The task is to find, among 9 crystals of four elements, a crystal with a band gap of 0.459 eV within 0.080 eV. We calculate one candidate after another with PBEsol, using GPAW. Earlier calculations give the formation energy of each candidate, as listed below.

| candidate | formation energy (eV/atom) |
|---|---|
| CrInFeCu (P4mm) | 0.39 |
| MgZn2Cd3O6 (Cm) | -1.43 |
| CoNi2IrSi4 (Pm) | -0.62 |
| ScAg2BiS4 (P2/m) | -0.72 |
| Ba3ZrTi2O9 (P-3m1) | -3.25 |
| CaAgTeF (P4/nmm) | -1.87 |
| NbGe2SbO6 (Amm2) | -1.57 |
| LuScTi2O7 (C2/m) | -3.34 |
| Zn2Pb2Se3S (Pm) | -0.52 |

For crystals of four elements, earlier results link a higher formation energy to a smaller band gap in most cases, and this guides the choice. Our first calculation treats CoNi2IrSi4 and gives a band gap of 0.000 eV. This is below the target, so we pick a crystal with a lower formation energy next: MgZn2Cd3O6, with a formation energy of -1.43 eV/atom. It gives 0.431 eV. That is close enough to 0.459 eV, and the search ends with this crystal.